# Worked example: which of the crystals of space group Cmmm has the wanted shear modulus

Our target is a shear modulus of 84.24 GPa, with a tolerance of 5.00 GPa. The candidates are 13 crystals of space group Cmmm. We compute their shear moduli one by one with r2SCAN in VASP 6.6.1. Earlier calculations provide one number per candidate, the formation energy. The table shows them.

```
candidate  formation energy (eV/atom)
Sn4TeSe3                        -0.36
Si2GeSnO8                       -2.30
WMo                              0.00
NbMo                            -0.09
AuPd3                           -0.04
LuWO4                           -2.84
TiGeO4                          -2.59
TiSiO4                          -3.08
NbAl6Mo                         -0.40
Al3Pd5                          -0.84
ZrGeO4                          -2.71
SiGeO4                          -2.36
Al3Pt5                          -0.96
```

Earlier results for crystals of space group Cmmm show a trend. Those with a higher formation energy mostly have a lower shear modulus. We use this to guide the choice. We start with TiGeO4. The calculation gives 132.77 GPa. That value is too high. A higher formation energy should help, so we try Al3Pt5 (-0.96 eV/atom). The result is 82.18 GPa. The tolerance is met. We have found the crystal after two runs.